**Finding the biaxial strain in the (001) plane at which Si (Ia-3) reaches a target in-plane stress**

Calculations with PET-OMAD-S in UPET are used to determine the biaxial strain in the (001) plane at which the in-plane stress of Si (Ia-3) equals −2.5 GPa, within a tolerance of 0.3 GPa. Calculations can be carried out only at the following settings: -2, -1, +1 and +2 %.

At +1 %, the calculation yields 1.7 GPa. Because the current value is too high and more stretching needs more tensile stress, the setting is moved accordingly. The run at −2 % gives −3.3 GPa. The target lies between the results at −2 % and +1 %, so the next run is made at −1 %, between them. It gives −1.6 GPa. The search ends without a setting that meets the tolerance. Between the neighbouring settings −2 % and −1 % the result passes the target of −2.5 GPa, yet both results lie outside the tolerance. The best available is −2 %, which gives −3.3 GPa, and a straight-line estimate puts the target at about −1.5 %.